At which pressure does the minimum direct gap of KNbO3 (R3m) reach 3.11 eV, within 0.01 eV? Calculations with optB88-vdW in CP2K should answer this. The choice is limited to 0, 2, 4 and 6 GPa. Settings in between can't be run.

At 6 GPa, the result is 2.82 eV. We started at the end of the range, and the result came out too low. That leaves settings on one side only. Next is 2 GPa, which gives 3.00 eV.

Drawing a straight line through the last two results gives roughly −0.4 GPa. The nearest setting we can use is 0 GPa, and it gives 3.11 eV. Good enough. The search is finished.